Search for a target effective hole mass among crystals that contain germanium

To find which of 13 crystals that contain germanium had an effective hole mass of 2.08 mₑ (tolerance 0.08 mₑ), I calculated the effective hole mass candidate by candidate using VASP with r2SCAN.

The table below lists the band gap of each candidate, taken from earlier calculations.

| candidate | structure | band gap (eV) |
|---|---|---|
| CsGeBr2Cl | Cm | 1.62 |
| GeC3O8 | C2 | 5.04 |
| Ge2Bi2S5 | Cm | 0.73 |
| Hf2SiGeO8 | Imm2 | 3.16 |
| ZrHfGeO6 | P3m1 | 2.71 |
| Si2GeSnO8 | Cmm2 | 3.29 |
| ZrGeO4 | Pmmm | 1.63 |
| Cs4GePb3Br12 | Im-3m | 1.69 |
| ZrGe2SnO6 | Pm | 2.70 |
| Si5Ge7 | Pm | 0.62 |
| Zr2SiGeO8 | Pmmm | 1.94 |
| GeSe2 | P3_121 | 1.49 |
| HfGeN2O | I4mm | 0.44 |

Earlier results for crystals that contain germanium showed that those with a larger band gap mostly had a larger effective hole mass, so I used that to guide the choice.

The first candidate was Hf2SiGeO8, and its effective hole mass came out as 1.70 mₑ.

The result fell short, so the next pick was Si2GeSnO8, which has a larger band gap (3.29 eV). That gave 1.40 mₑ.

The step to Si2GeSnO8 led away from the target, against expectation, so the band gap did not tell the whole story. The search continued. Since the value was too low, I went for GeC3O8, with a larger band gap of 5.04 eV. It came out at 2.09 mₑ.

That was within the tolerance of the target, so this crystal was the one I was looking for.